Sheets that contain gallium with a given in-plane Young's modulus

For 14 sheets that contain gallium, the question is which one has an in-plane Young's modulus of 81.1 N/m within 0.7 N/m. Runs use MACE-MPA-0 with MACE, one crystal at a time. Earlier calculations provide the mean nearest-neighbour distance for all candidates, as shown here.

\begin{tabular}{lr}
\hline
candidate & mean nearest-neighbour distance (Å) \\
\hline
GaBiTe2Se & 2.6439 \\
Ga3InSe4 & 2.5252 \\
CrGaS2Br2 & 2.4624 \\
Al2Ga2TeSeS2 & 2.4374 \\
GaIn3Se4 & 2.6211 \\
GaSe & 2.4853 \\
AlGa3TeSeS2 & 2.4399 \\
Ga2SeS & 2.4307 \\
CrGaS2Cl2 & 2.4023 \\
GaTe & 2.5913 \\
GaS & 2.3629 \\
Ga4TeSeS2 & 2.4242 \\
Al3GaTeSeS2 & 2.4341 \\
CrGaS2I2 & 2.5391 \\
\hline
\end{tabular}

In earlier results for sheets that contain gallium, those whose mean nearest-neighbour distance is larger mostly have a lower in-plane Young's modulus. The selection follows this rule, restricted to sheets that contain gallium.

First candidate: CrGaS2I2, giving 55.8 N/m. This is too low, so a crystal with a smaller mean nearest-neighbour distance is next: GaS, with 2.3629 Å. It gives 81.0 N/m. This matches the target of 81.1 N/m within the tolerance, so the crystal is the one looked for.